**Search over pressure for a chosen mean nearest-neighbour distance of GaInAsP (Pmm2)**

This section looks for the pressure that gives GaInAsP (Pmm2) a mean nearest-neighbour distance of 2.4487 Å, within 0.0010 Å. All runs use r2SCAN in VASP. Calculations are available only at 0, 0.5, 1 and 2 GPa.

At 0 GPa, the first run gives 2.4571 Å. A result that is too high calls for a change of setting. The change is chosen because pressure usually brings the atoms closer together. 0.5 GPa is taken next. It yields 2.4512 Å. The last step went the right way but not far enough. The next run is at 1 GPa, further on. It gives 2.4454 Å. No setting meets the tolerance. The target of 2.4487 Å falls between the results for 0.5 GPa and 1 GPa. These two settings are neighbours. 0.5 GPa comes closest, at 2.4512 Å. Linear interpolation puts the target at about 0.72 GPa.